The change in volume per atom of AlIn5N6 (Cm) is to reach -5.1 %, within 0.3 %, by a suitable choice of pressure. Calculations with PBEsol in VASP find it. Only the settings 2.5, 5, 7.5 and 10 GPa can be used for runs.

Run 1, at 5 GPa, gives -3.2 %. One run above the target fixes no direction, so a second is made at 2.5 GPa, giving -1.7 %.

By a straight line through the last two runs, the target lies at about 8.2 GPa. Running 7.5 GPa, the closest available, yields -4.6 %. The last step pointed the right way but stopped short. At 10 GPa, further on, the result is -5.9 %. No setting meets the tolerance. The target -5.1 % lies between the results for the neighbours 7.5 GPa and 10 GPa, but neither is close enough. The nearer is 7.5 GPa, with -4.6 %, and a straight line between the two reaches -5.1 % at about 8.5 GPa.